Candidates: 11 crystals of space group Cm. Wanted: a mean nearest-neighbour distance of 1.9177 Å, allowing 0.0300 Å. Each is calculated in turn with PET-OMat-S in UPET 0.3.1.

Candidates with their known mean atomic mass:

| candidate | mean atomic mass (u) |
|---|---|
| Mg4In8SbAs3 | 85 |
| Si9SnC2 | 33 |
| Si3Ge3Sn2C2 | 56 |
| HfIn2GeO7 | 54 |
| In5BP6 | 64 |
| ScInC3N6 | 25 |
| Al3BSb4 | 72 |
| GaAl3N4 | 26 |
| Mg2ZnHgSe4 | 79 |
| WMoSi2Ge2 | 80 |
| MgZn2S3 | 42 |

Guide for the search: among crystals of space group Cm, the mean atomic mass and the mean nearest-neighbour distance have mostly risen together in earlier results, a higher mean atomic mass going with a larger mean nearest-neighbour distance.

Began with Si9SnC2 and got 2.0982 Å. That is above the target. Moved to a lower mean atomic mass with ScInC3N6, at 25 u. Result: 1.3991 Å. Linear estimate from the last two results: target near a mean atomic mass of 31 u. Closest remaining candidate is GaAl3N4 (26 u). Result: 1.9089 Å. This crystal meets the target of 1.9177 Å. Search ended after three runs.